**Finding the share of As replaced by Sb at which Be2SiSnAs4 (I-4) reached a chosen bulk modulus**

We searched for the share of As replaced by Sb at which Be2SiSnAs4 (I-4) had a bulk modulus of 74.73 GPa, allowing a deviation of 0.90 GPa. All runs used r2SCAN in VASP. We restricted ourselves to 0, 25, 50, 75 and 100 %, because no calculations could be carried out at any other setting.

At 25 %, the first calculation gave 69.63 GPa. We were below the target and did not yet know the direction, so we tested 75 %. The result was 60.57 GPa. We had stepped the wrong way. A run on the other side, at 0 %, gave 75.30 GPa. This met the target of 74.73 GPa within the tolerance, so we stopped.

The table below lists all the runs described above, in the order in which they were made.

```
share replaced (%)  bulk modulus (GPa)
25                               69.63
75                               60.57
0                                75.30
```